# Selecting among crystals with the half-Heusler structure that contain tin by Debye temperature

Which of the 10 crystals with the half-Heusler structure that contain tin has a Debye temperature of 296.7 K? A result within 7.0 K is accepted, and the Debye temperature is obtained for each candidate separately from PET-MAD-S 1.6 calculations in UPET 0.3.1.

The table below lists the volume per atom of the candidates, taken from earlier calculations.

| candidate | volume per atom (Å³) |
|---|---|
| ScCuSn | 19.8 |
| LiAlSn | 22.0 |
| ScAuSn | 22.5 |
| KInSn | 33.6 |
| HfPdSn | 21.0 |
| ZrPdSn | 21.4 |
| InPtSn | 22.1 |
| SnNF | 11.8 |
| LiScSn | 20.9 |
| TiPdSn | 19.6 |

The selection is guided by earlier results for crystals with the half-Heusler structure that contain tin, in which a larger volume per atom mostly accompanies a lower Debye temperature. The first candidate chosen is ScCuSn. Its Debye temperature is calculated as 351.4 K. Since the result exceeds the target, the next candidate should have a larger volume per atom. InPtSn is chosen (22.1 Å³), and 195.0 K is obtained. From a linear estimate based on the last two results, the target should be met at a volume per atom near 20.6 Å³. The closest candidate left is LiScSn, with 20.9 Å³, for which 295.8 K is obtained. This result is within the tolerance of the target, so the search among the crystals is complete.